### The minimum direct gap of crystals of space group I4/mmm and the search for a specified value

The task is to identify which of 10 crystals of space group I4/mmm has a minimum direct gap of 3.08 eV, within 0.20 eV. The minimum direct gap is calculated with G0W0@PBEsol in VASP 6.6.1, one candidate at a time. All structures were first relaxed using PBEsol, and the present calculations were performed on these relaxed structures. Known values of the mean atomic mass are listed for each candidate in the table below.

| candidate | mean atomic mass (u) |
|---|---|
| Al2Os | 81.40 |
| Ca2ZnAs2 | 59.08 |
| TiPb2O4 | 75.18 |
| HfSn2O6 | 56.88 |
| K2MgH4 | 15.22 |
| Zr2N2O | 45.29 |
| Nb2O5 | 37.97 |
| SrCa2F6 | 31.31 |
| Li2CN2 | 10.78 |
| Cs2MgH2F2 | 47.16 |

The choice of candidates is guided by earlier results for crystals of space group I4/mmm, in which a higher mean atomic mass mostly accompanies a smaller minimum direct gap.

The first calculation, for HfSn2O6, gives 2.13 eV. The value is below the target. A lower mean atomic mass is therefore sought, and Zr2N2O (45.29 u) is calculated next, giving 2.98 eV. Accordingly, this is the crystal sought, and the search is concluded.